The aim is to find the biaxial strain in the (0001) plane that brings the minimum direct gap of KNbO3 (R3m) to 3.44 eV, to within 0.02 eV. Calculations use r2SCAN in the unnamed plane-wave code. We can run at -2, -1, 0, +1 and +2 % only.

Starting at +2 %, the calculation yields 3.84 eV. Since the opening run used a limiting setting and its value was too high, only one side is left to try. Running +1 % next gives 3.75 eV. Next, a linear estimate: about -2.4 %. The nearest available setting is -2 %, and it gives 3.45 eV. Since this falls within the tolerance, no further run is needed.